Finding a target formation energy among crystals of four elements

Among 13 crystals of four elements, we look for one whose formation energy is −2.332 eV/atom, to within 0.100 eV/atom. Each candidate is calculated separately with MACE-MPA-0, using MACE.

The following table gives the mean nearest-neighbour distance for each candidate, as obtained in earlier calculations.

```
candidate,structure,mean nearest-neighbour distance (Å)
MgTiB2O6,R-3,1.523
NbNiSi2Ge2,F222,2.636
YSc2In2N5,R-3m,2.329
Al3InAs3N,Cm,2.304
MgZn4CdO6,P3,2.009
Lu2ScAlO6,C2/m,1.990
Hf3CoPd2Ge3,Amm2,2.561
AlGa3AsP3,Cm,2.389
La3Ti2N3O4,Immm,2.155
AlGa7As5N3,Cm,2.161
Ni3Ru5Si2Ge2,Pm,2.431
ScTlCu2O4,P-3m1,1.937
LaNbGe2O8,I-4m2,1.861
```

To choose among the candidates, we use a trend seen in earlier results for crystals of four elements: those with a larger mean nearest-neighbour distance mostly show a higher formation energy.

The first candidate is Al3InAs3N, and its formation energy comes out as −0.310 eV/atom. That lies above the target, so we look for a smaller mean nearest-neighbour distance. The choice is LaNbGe2O8, whose mean nearest-neighbour distance is 1.861 Å, and the result is −2.367 eV/atom. This crystal is the one we were looking for, so the search ends here.